Finding a crystal with a chosen mean nearest-neighbour distance among crystals of three elements

One at a time, candidates from 12 crystals of three elements are calculated with PET-MAD-S 1.6 in UPET 0.3.1, until one shows a mean nearest-neighbour distance of 1.92 Å within 0.03 Å. Already available for all candidates is the mean atomic mass, listed here:

```
candidate  structure  mean atomic mass (u)
Zr2VN3         P-6m2                 45.90
LaRu2Ge2      I4/mmm                 97.26
InBi2N3        P-3m1                 95.80
CuPS            Pnma                 42.19
Ta5MoN6        P-6m2                 90.40
MgZnS2         P-4m2                 38.45
YBiCl6        P4/mmm                 63.82
NbNO          I4_1md                 40.97
CoNi2Si6       P-3m1                 38.31
Y5GaN6          P3m1                 49.86
SrZnF4        Cmc2_1                 38.17
Si2GeC3       P6_3mc                 27.47
```

In earlier results for crystals of three elements, mean atomic mass and mean nearest-neighbour distance have mostly risen together, a higher mean atomic mass going with a larger mean nearest-neighbour distance. This helps decide which candidate to try.

Starting with InBi2N3, the mean nearest-neighbour distance comes out at 2.46 Å.

Too high, so MgZnS2 is tried next, with a lower mean atomic mass of 38.45 u. Its result is 2.37 Å.

To bring the value down, a crystal with a lower mean atomic mass is chosen: SrZnF4, at 38.17 u. It gives 2.07 Å.

Since the value is too high, the search turns to a lower mean atomic mass, choosing Si2GeC3 (27.47 u). It gives 1.90 Å.

With this result the target is met, and the search among the crystals is complete.